## Finding the biaxial strain in the (100) plane that gives MoP2 (Cmc2_1) a chosen strain normal to the plane

Our target is a strain normal to the plane of −0.6 % for MoP2 (Cmc2_1), with a tolerance of 0.1 %. The setting we vary is the biaxial strain in the (100) plane, and each run uses LDA in VASP 6.6.1. In this workflow the setting can take the values -2, -1, +1 and +2 % and nothing in between.

We start at −1 % and obtain 0.6 %. The next run uses +2 %. It was chosen because the value so far is too high and because a crystal that is stretched in a plane usually gets thinner across it. The result is −1.2 %.

A linear estimate based on the last two runs points to about +1.0 %. At +1 %, the closest setting available, we obtain −0.6 %. That is close enough to −0.6 % to fall within the tolerance, and the search stops after three runs.